The task: find, among 12 crystals that contain titanium, a crystal whose minimum direct gap is 2.9 eV, within 0.1 eV. Each candidate gets its own SCAN calculation in GPAW.

The next table collects the mean nearest-neighbour distance for each candidate, as found in earlier calculations.

```
candidate         structure  mean nearest-neighbour distance (Å)
TiO2               P4_2/mnm                                1.954
TiO2               I4_1/amd                                1.934
TiIrAs         half-Heusler                                2.535
TiCoSb         half-Heusler                                2.519
TiAlIrRu              F-43m                                2.612
SrTiO3                 P4mm                                2.104
TiO2               fluorite                                2.077
TiIrSb         half-Heusler                                2.634
TiNiSn         half-Heusler                                2.544
TiC             zinc blende                                2.040
SrTiO3     cubic perovskite                                2.117
TiInAu         half-Heusler                                2.704
```

Earlier results on crystals that contain titanium point to a trend: where the mean nearest-neighbour distance is larger, the minimum direct gap is mostly smaller. This trend guides the choice.

For TiO2 (P4_2/mnm), our first candidate, the minimum direct gap is 2.2 eV. The value is too low. Next comes TiO2 (I4_1/amd), whose mean nearest-neighbour distance of 1.934 Å is smaller, and it gives 2.9 eV. The result lies within the tolerance of the target, which makes this the crystal we seek.